Our goal is to find, among 8 crystals that contain osmium, a crystal with a minimum direct gap of 3.39 eV, to within 0.08 eV. The minimum direct gap is calculated with PBE in CP2K 2026.2, one candidate at a time. Before any of this, the structures had already been relaxed with PBEsol.

We don't have to calculate the mean atomic mass. It is already known for all candidates:

```
candidate  structure  mean atomic mass (u)
OsSnO         Pmn2_1                   108
Ba2OsH6        Fm-3m                    52
Mg2OsH6        Fm-3m                    27
Sr2OsH6        Fm-3m                    41
Ru3OsAs8        C2/m                    91
OsSbSe        P2_1/c                   130
Ru3OsP8         C2/m                    62
Ca2OsH6        Fm-3m                    31
```

To choose the next candidate, we lean on earlier results for crystals that contain osmium, which show that those with a higher mean atomic mass mostly have a smaller minimum direct gap.

1. We start with Ru3OsP8, and its minimum direct gap comes out as 1.04 eV.
2. This is below the target. The next crystal is Mg2OsH6, whose mean atomic mass of 27 u is lower. It gives 3.37 eV.

This is the one, so we stop the search here.